**Matching the strain normal to the plane of SiO2 (P3_221) to a target through the biaxial strain in the (0001) plane**

Question: which biaxial strain in the (0001) plane gives SiO2 (P3_221) a strain normal to the plane of 0.371 %, to within 0.030 %? Runs with Quantum ESPRESSO at the LDA level settle it. The calculations are limited to -1.6, -0.8, +0.8 and +1.6 %.

The run at +1.6 % comes first and gives −0.280 %. So far the result is too low, and a crystal that is stretched in a plane usually gets thinner across it. The search therefore moves to −0.8 %, with 0.172 %. From a straight line through the last two runs, the estimate is −1.86 %. The run at −1.6 %, nearest to it, gives 0.364 %. The target, 0.371 %, is met within tolerance, and the search ends.